## Looking through crystals of space group Cm for a given formation energy

So here's the problem: of 10 crystals of space group Cm, which one has a formation energy of −1.00 eV/atom, to within 0.03 eV/atom? We'll compute the formation energy one candidate at a time, with PBE+D3(BJ) in the unnamed code.

The table gives the mean atomic mass for each candidate, which we have already.

```
candidate,mean atomic mass (u)
Ta2W2Te3S5,106
TaNbWSe4S2,93
WMo3S8,61
Ga3Au3TeSe5,110
VWMo2SeO7,51
Al2Ga4Tl6Se9S3,99
Bi3Sb3Te5Se4,130
NbReSe2S2,84
NbVSnS6,51
Ta2Nb2Te3S5,91
```

Earlier results for crystals of space group Cm show that those with a higher mean atomic mass mostly have a higher formation energy. That gives us a way to choose the next candidate.

1. So we try Al2Ga4Tl6Se9S3 first, and the formation energy is −0.34 eV/atom.
2. The value is above the target, so we move to VWMo2SeO7, with its lower mean atomic mass of 51 u. It gives −1.74 eV/atom.
3. Using a straight line through the two latest results, we'd want a mean atomic mass of about 76 u. Among those left, NbReSe2S2 is nearest at 84 u, and its result is −0.85 eV/atom.
4. Since that's too high, we look for a lower mean atomic mass. For WMo3S8 the mean atomic mass is 61 u, and the result is −1.00 eV/atom.

Since the result is within the tolerance of the target value, this is the crystal we wanted.